This search looks for the pressure at which the lattice parameter a of ScTaGe2O6 (Fm-3m) comes to 7.95 Å, within 0.01 Å, using SevenNet-l3i5 in SevenNet 0.13.0. Only the settings 0, 4, 8, 12 and 16 GPa are available for runs.

At 0 GPa, the first calculation yields 8.03 Å.
The value so far is too high. Since pressure usually shortens the lattice parameters, the search moves to 4 GPa, which gives 7.97 Å.
We keep the direction and extend the step to 8 GPa. The result is 7.92 Å.
The search ends without a match. 4 GPa and 8 GPa are adjacent settings whose results enclose the target of 7.95 Å, but neither lies within the tolerance. The best result comes from 4 GPa, which gives 7.97 Å. Interpolating linearly, the target corresponds to about 5.6 GPa.